Adjustment of share of Sb replaced by As to obtain a prescribed lattice parameter a for InSb (zinc blende)

It is to be determined at which share of Sb replaced by As the lattice parameter a of InSb (zinc blende) reaches 6.44 Å, within 0.02 Å. This is answered by calculations with PBE in CP2K. The available settings are limited to 0, 25, 50, 75 and 100 %, and no runs are possible at other values.

Starting at 25 %, the first result is 6.55 Å. The value obtained so far lies above the target. To determine the direction in which to proceed, a run at 75 % is added, and 6.32 Å is obtained. The last two runs are joined by a straight line, which meets the target at roughly 49 %. A run at 50 %, the nearest available setting, yields 6.44 Å. This result is accepted as within the tolerance, and the search is concluded.